**Searching crystals of space group Cm for a target Young's modulus**

Which of 14 crystals of space group Cm has a Young's modulus of 257.8 GPa, within 9.0 GPa? Young's modulus is calculated one candidate at a time with PET-OMat-S in UPET. The table gives the mean nearest-neighbour distance of each candidate, taken from earlier calculations.

| candidate | mean nearest-neighbour distance (Å) |
|---|---|
| AlGa2SbAs2 | 2.518 |
| GaCuHg2Se3S | 2.450 |
| Zn3Ga3Sb2AsS3 | 2.443 |
| MgMnO2 | 2.023 |
| CsGeBr2Cl | 2.775 |
| Si5Ge7 | 2.403 |
| Al2Ga3InN6 | 1.939 |
| Nb4C4N | 2.168 |
| Al5InSb4As2 | 2.593 |
| Nb3Co6NiW3 | 2.503 |
| Y2Sc2InN5 | 2.291 |
| Al5In2Sb5P2 | 2.573 |
| In6SbAs2P3 | 2.657 |
| Fe2NiPdB2 | 2.101 |

In earlier results for crystals of space group Cm, the Young's modulus is mostly lower when the mean nearest-neighbour distance is larger. This is used to pick candidates.

1. Run 1 is In6SbAs2P3, with Young's modulus at 49.8 GPa.
2. That is too low, so the next candidate has a smaller mean nearest-neighbour distance: Nb4C4N, with 2.168 Å. It gives 361.5 GPa.
3. Linear estimate from the last two results: mean nearest-neighbour distance about 2.331 Å. Closest remaining is Y2Sc2InN5, at 2.291 Å, giving 261.2 GPa.

This crystal meets the target of 257.8 GPa within tolerance. Search ends.